Dependence of the band gap of CdTe (wurtzite) on thickness of a film with (10-10) faces

This section determines the thickness of a film with (10-10) faces at which the band gap of CdTe (wurtzite) reaches 1.04 eV, within 0.03 eV. The question is answered by calculations with LDA in GPAW. Results can be obtained at 3.9, 7.9, 11.8 and 15.7 Å, and at no other settings.

At 3.9 Å, the first run produces a value of 1.70 eV. At the limit of the range the value obtained was higher than required. The search therefore moves inward to 7.9 Å, for which the calculation gives 1.31 eV. The direction of the last step was correct, but its size was insufficient, so a run at 11.8 Å, beyond the previous setting, follows. It gives 1.16 eV. Although the previous step moved toward the target, it fell short. The search continues further at 15.7 Å, which yields 1.05 eV. The value falls within the accepted tolerance, which brings the search to an end after four runs.